# Selection of a crystal of prescribed maximum zone-centre phonon frequency without LO shift from crystals that contain gallium

For 13 crystals that contain gallium, the maximum zone-centre phonon frequency without LO shift is computed candidate by candidate with PET-OMAD-S in UPET 0.3.1 until one reaches 366.82 cm⁻¹ within 20.00 cm⁻¹. The candidates and their known mean atomic mass:

```
candidate          mean atomic mass (u)
AlGa4Sb4N (R3m)                    80.7
YGa3In2N6 (P3m1)                   51.0
GaAs (Pa-3)                        72.3
Y2Sc2GaN5 (R3m)                    40.7
GaB2N3 (Imm2)                      22.2
GaIn5Sb6 (P3m1)                   114.5
Ga2InBiP2 (P3m1)                   87.5
GaGeBiSe4 (I-4m2)                  95.3
Al2GaAs2N (Imm2)                   47.9
Ga3In2Sb5 (R3m)                   104.8
Al3Ga2Sb2As3 (Cm)                  68.9
Ga2In3AsP4 (R3m)                   68.3
GaIn2Se3 (P-3m1)                   89.4
```

Earlier results for crystals that contain gallium show that a higher mean atomic mass mostly accompanies a lower maximum zone-centre phonon frequency without LO shift. This trend guides the choice of candidates. The first calculation, for GaIn5Sb6, yields 196.43 cm⁻¹. The value falls short of the target. GaGeBiSe4, whose mean atomic mass is lower at 95.3 u, is calculated next. It gives 170.98 cm⁻¹. The value for GaGeBiSe4 does not follow the expected dependence on mean atomic mass. The search proceeds with the remaining candidates. As the value was too low, I moved to GaAs, whose mean atomic mass of 72.3 u is lower. It gave 239.83 cm⁻¹. From a linear fit to the last two results, the target corresponds to a mean atomic mass near 29.9 u. GaB2N3, at 22.2 u, is calculated next: 945.64 cm⁻¹. A straight line through the last two results places the target at a mean atomic mass of about 63.3 u. The closest remaining candidate is Ga2In3AsP4 (68.3 u), which gives 354.57 cm⁻¹. As this result lies within tolerance of the target value, this crystal is the one sought.